For GaInSbP (R3m), the biaxial strain in the (0001) plane giving a strain normal to the plane of 0.41 %, within 0.09 %, was sought. The runs used MACE-MPA-0 in MACE 0.3.16. Runs were available for -1.5, -0.75, +0.75 and +1.5 %, and only for these.

The run at +0.75 % came first and yielded −0.43 %. It is known that a crystal that is stretched in a plane usually gets thinner across it. With the value too low, −1.5 % was chosen next and gave 0.94 %. The straight line through the last two points crossed the target at about −0.63 %. At −0.75 %, the nearest setting, the result was 0.46 %. The search ended here, since the result was within the tolerance.